The aim is to find, among 12 crystals that contain aluminium, one with a formation energy of −1.853 eV/atom, within 0.030 eV/atom. Candidates are calculated one by one with PET-MAD-S 1.6 in UPET.

For every candidate the mean atomic mass is known in advance:

```
candidate              mean atomic mass (u)
Al2GaSb2As5 (Cm)                       74.2
Zn2Al3InSe8 (C2)                       68.4
LiAlSn (half-Heusler)                  50.9
Sc2AlN3 (I4/mmm)                       26.5
Al5Sb2As3 (Imm2)                       60.3
NbAl6W2 (C222)                         69.2
Al2In2Bi3P (Pmm2)                     117.7
Al2In2Se5S (C2)                        71.1
Al5GaIn2As5N3 (Pm)                     53.2
AlIn4SbAs5P (Cm)                       84.5
AlInBiAs (Pmm2)                       106.4
ScAl3Ga4P8 (Fmm2)                      40.8
```

Earlier results for crystals that contain aluminium suggest that a higher mean atomic mass usually comes with a higher formation energy. The search uses this.

Al2In2Se5S comes first. Its formation energy is −0.792 eV/atom.

The last result is too high. A lower mean atomic mass points to Sc2AlN3 (26.5 u), which gives −1.865 eV/atom.

The search ends at Sc2AlN3: −1.865 eV/atom, after two runs.